At which biaxial strain in the (001) plane does the volume per atom of Ga2TeS2 (I4_1md) reach 25.37 Å³, within 0.06 Å³? Calculations with PET-OMat-S+D3(BJ) in UPET 0.3.1 can answer this. Runs were possible at a fixed set of settings only. These were 0, +0.8, +1.6 and +2.4 %.

We start at +0.8 %. The result is 25.26 Å³.

The search tries +1.6 % next and gets 25.56 Å³. The reason for this choice is simple. The value was too low, and stretching a crystal usually gives it more volume. No setting hits the target. +0.8 % and +1.6 % sit next to each other, and their results bracket 25.37 Å³. Both miss by more than the tolerance allows. +0.8 % comes closest, at 25.26 Å³. Drawing a straight line between them puts the target near +1.09 %.